Search among gallium-doped crystals for a target maximum gap near the Fermi level

Calculations with PBE in VASP 6.6.1 were run on 11 gallium-doped crystals, one at a time, to find one whose maximum gap near the Fermi level reached 4.09 eV within 0.10 eV.

The change in volume per atom of each candidate was already known from earlier calculations:

| candidate | crystal structure | defect | change in volume (%) |
|---|---|---|---|
| AlN | rock salt | Ga-doped, cell of 54 atoms | 0.605 |
| AlP | zinc blende | Ga-doped, cell of 32 atoms | 0.005 |
| ZnSiO3 | R32 | Ga-doped, cell of 40 atoms | 1.690 |
| SiC | I-4m2 | Ga-doped, −1.2% biaxial strain in the (001) plane, cell of 32 atoms | 0.860 |
| Al5InP6 | Cm | Ga-doped, cell of 24 atoms | 0.029 |
| ZnCdSnO4 | Pmma | Ga-doped, cell of 28 atoms | -1.945 |
| Zn6Te5S | Cm | Ga-doped, cell of 36 atoms | 1.129 |
| Mg3ZnO4 | Cmmm | Ga-doped, cell of 32 atoms | 1.698 |
| Sc2Al2InN5 | R-3m | Ga-doped, cell of 40 atoms | 0.626 |
| Pb5Te4Se | Fmmm | Ga-doped, cell of 30 atoms | -0.960 |
| Si3GeO8 | P-4 | Ga-doped, cell of 24 atoms | 3.024 |

The next candidate was chosen using earlier results for gallium-doped crystals, in which a larger change in volume per atom mostly came with a larger maximum gap near the Fermi level.

A first calculation on Ga-doped ZnCdSnO4 gave a maximum gap near the Fermi level of 0.75 eV. Below target, so the search went to Ga-doped Zn6Te5S, whose change in volume per atom of 1.129 % is larger. Result: 0.41 eV. The run on Ga-doped Zn6Te5S did not follow the rule of thumb and took the result away from the target. Other factors besides the change in volume per atom were at work. The search went on. Since the value was too low, the next candidate needed a larger change in volume per atom. Ga-doped Si3GeO8, at 3.024 %, was run and gave 4.14 eV. Its result lay within the tolerance, so this was the crystal looked for. The search ended after three runs.